At which biaxial strain in the (001) plane does Al2CoRu (P4/mmm) reach a density of 7.295 g/cm³, within 0.010 g/cm³? We answer that by running PBEsol calculations in VASP 6.6.1. Keep in mind that the choices are -2.4, -1.6, -0.8 and 0 %. We can't do a run at any other setting.

We start at 0 % and get 7.224 g/cm³. We know that stretching a crystal usually lowers its density. With the current value too low, the sensible next step is -0.8 %, and that gives 7.292 g/cm³. This result meets the target within the tolerance, and with two runs made, we're finished.